# A worked example: setting the lattice parameter a of AlRu (CsCl type) through the share of Ru replaced by As

Our question concerns AlRu (CsCl type): for which share of Ru replaced by As is its lattice parameter a equal to 2.982 Å, within a tolerance of 0.001 Å? We answer it by calculation, using the unnamed code with HSE06. In the present case, a calculation can be run at 0, 3.7, 6.25 and 12.5 % only.

At 3.7 %, the calculated value is 2.979 Å. We are below the target, and from one result we cannot yet tell the direction. We therefore calculate at 12.5 % as well, with the result 2.997 Å. A linear estimate from the last two runs places the target near 5.2 %. The closest setting we can use is 6.25 %, and there the result is 2.982 Å. Since this value is close enough to the target of 2.982 Å, the search is complete. It took three runs.